The aim is the share of Zn replaced by Cd at which MgZn5O6 (Cm) has a density of 5.57 g/cm³, to within 0.04 g/cm³. Calculations use SevenNet-0 in SevenNet 0.13.0. The available settings are 0, 40, 60, 80 and 100 %. No other setting can be run.

Starting at 80 %, the result is 5.74 g/cm³. Since the result is too high and a single run says nothing about direction, 60 % is tried next. The result is 5.60 g/cm³. Since the result is within the tolerance, the search ends.